**Finding the share of Ti replaced by Zr that gives TiO2 (I4_1/amd) a chosen volume per atom**

Calculations with PBEsol in VASP locate the share of Ti replaced by Zr at which the volume per atom of TiO2 (I4_1/amd) comes to 12.729 Å³, accepting a deviation of 0.100 Å³. We compute this quantity only at 0, 25, 50, 75 and 100 %.

Starting at 100 %, we obtain a value of 14.222 Å³.

The search starts at one end of the range, where the value turns out too high. The remaining settings all lie on one side, and the run with 75 % returns 13.493 Å³.

A straight line through the last two runs reaches the target at about 49 %. The nearest available setting, 50 %, gives 12.774 Å³.

This run satisfies the tolerance and completes the search.